## Screening crystals that contain germanium by their elastic constant C44

The task is to find, among 16 crystals that contain germanium, one with an elastic constant C44 of 40.88 GPa (within 2.00 GPa). Candidates are calculated one by one using PET-OMat-S in UPET 0.3.1.

Earlier calculations give the mean nearest-neighbour distance for each candidate:

| candidate | mean nearest-neighbour distance (Å) |
|---|---|
| Mn2CoCuGeSn (P-6m2) | 2.485 |
| NiPdGe4 (R-3m) | 2.513 |
| LiFe3Co3Si3Ge (R3m) | 2.365 |
| Mg2Ge (antifluorite) | 2.776 |
| YbNi2SiGe (I4mm) | 2.449 |
| CoNiPd2Ge2 (P-6m2) | 2.495 |
| Hf2SiGeO8 (I-4m2) | 1.771 |
| Ge2Pb3Te5 (R-3m) | 3.130 |
| GeTe (R3m) | 2.840 |
| MgGeP2 (I-42d) | 2.405 |
| CuGeP2 (I-42d) | 2.292 |
| KGeI3 (cubic perovskite) | 3.225 |
| RuGe (CsCl type) | 2.629 |
| CeCo2GeSn (I4mm) | 2.529 |
| TaNiGe2 (I4/mmm) | 2.686 |
| TlIr2Ge2 (P-3m1) | 2.506 |

Earlier results for crystals that contain germanium show that those with a larger mean nearest-neighbour distance mostly have a lower elastic constant C44. We use this to choose the next candidate.

The search opens with LiFe3Co3Si3Ge, whose elastic constant C44 is 59.58 GPa.

That is too high, so next is a crystal with a larger mean nearest-neighbour distance. This is RuGe, at 2.629 Å, and it gives 40.74 GPa.

Found it after two runs. The search ends.